Goal: find the strain along [1-100] under uniaxial stress at which GaN (wurtzite) has a c-axis lattice thermal conductivity at 300 K of 223.98 W/(m K) within 1.00 W/(m K), using PBEsol calculations in VASP. Sampling is restricted to -2.4, -1.2, 0, +1.2 and +2.4 %, with nothing in between.

The search begins at 0 %, with a result of 220.00 W/(m K). One point cannot show which way raises the value, so a second run is made at +1.2 %: 206.52 W/(m K). Since the last step moved away from the target, the next run is at -2.4 % on the other side, giving 227.45 W/(m K). With the target between the values at -2.4 % and 0 %, the next run at -1.2 % gives 223.33 W/(m K). The target of 223.98 W/(m K) is met within the tolerance, and the search is complete after four runs.